At which biaxial strain in the (0001) plane does the volume per atom of Ta2Mo4CN5 (P3m1) come to 10.323 Å³, within 0.030 Å³? Calculations with MACE-MPA-0 in MACE are used to answer this. Calculations are available only at the following settings: -2, -1, 0, +1 and +2 %.

The search begins at 0 %, which gives 10.452 Å³. It is known that stretching a crystal usually gives it more volume. With the current value too high, the next run therefore uses -1 % and returns 10.319 Å³. This value is acceptable, being within the tolerance, and the search concludes with two runs in all.